## Finding the biaxial strain in the (0001) plane at which Zn7Se3S4 (R3m) reaches a target density

At which biaxial strain in the (0001) plane does the density of Zn7Se3S4 (R3m) reach 4.695 g/cm³, within 0.007 g/cm³? We answer this with PBEsol calculations in VASP 6.6.1. The available settings are -0.75, 0, +0.75 and +1.5 %. Runs at any other setting are not possible.

We start at -0.75 %. The result is 4.794 g/cm³. The last run gives a value that is too high. The next setting follows from the fact that stretching a crystal usually lowers its density. It is 0 %, and it gives 4.745 g/cm³. We draw a straight line through the last two results. It meets the target near +0.77 %. We run at +0.75 %, the closest setting, and get 4.696 g/cm³. The result lies within the tolerance of the target value. We stop.